## Matching of a target formation energy within a set of crystals of space group C2/m

A formation energy of -2.53 eV/atom, within 0.10 eV/atom, is sought among 11 crystals of space group C2/m. For this purpose, the candidates are calculated individually with VASP 6.6.1 at the r2SCAN level. The table below summarizes the mean atomic mass of each candidate, which does not need to be calculated.

```
candidate,mean atomic mass (u)
Ti6CN5,31
V3MoO8,31
Au2As2P,115
Sr2ZrHfO6,54
Mg4Ni3,39
Mg4ZrHfO8,35
Ge3SnO8,39
Rb12IBr10Cl,83
ZrHfSn2S8,64
Nb2Mo3,95
Ge3SnTe4,106
```

For crystals of space group C2/m, a higher mean atomic mass has been found in earlier results to go mostly with a higher formation energy, and the selection was guided accordingly. The search is started with Rb12IBr10Cl, which gives -2.05 eV/atom. This result is too high, so a crystal with a lower mean atomic mass is taken next: ZrHfSn2S8, with a mean atomic mass of 64 u. It gives -1.09 eV/atom. The result for ZrHfSn2S8 moved away from the target, contrary to the rule of thumb, so the mean atomic mass alone does not determine the outcome. The search is continued. With the result above the target, V3MoO8 is selected next for its lower mean atomic mass of 31 u. This yields -2.54 eV/atom. This is within the tolerance of the target, -2.53 eV/atom, and this crystal is therefore identified as the one sought. The search ended after three runs.